### Searching among films with (010) faces for a chosen electron affinity

Which of 12 films with (010) faces has an electron affinity of 1.530 eV, within 0.080 eV? We answer this by calculating candidates one by one with r2SCAN in GPAW 26.7.0.

The following table gives the band gap of the candidates, as found in earlier calculations.

```
candidate       crystal structure    film  band gap (eV)
Ag2S(010)                    Cmcm   3.5 Å            2.7
MgZn2CdS4(010)                 Cm   9.8 Å            2.9
Ca2GeSn(010)                 Amm2   4.6 Å            0.2
Al4AsP3(010)                   Cm   9.8 Å            1.3
PbSnS2(010)                  Amm2   8.2 Å            1.4
PbF2(010)                    Pnma   5.8 Å            4.8
InAlN2(010)                    Cm   8.3 Å            1.4
Nb2O5(010)                   Pmmn  19.5 Å            1.6
OsP2(010)                    Pnnm  17.7 Å            0.8
Zn3SeS2(010)                 Imm2  11.6 Å            2.5
AlGaInAs3(010)               Imm2   6.2 Å            0.5
Al2InSb3(010)                Imm2  13.3 Å            0.9
```

The choice is guided by a trend seen in earlier results for films with (010) faces: a larger band gap mostly comes with a smaller electron affinity. The search opens with MgZn2CdS4(010), whose electron affinity is 3.495 eV. The value lies above the target, so the next candidate should have a larger band gap. We choose PbF2(010) (4.8 eV) and obtain 1.494 eV. This is the crystal we wanted, and the search ended after two runs.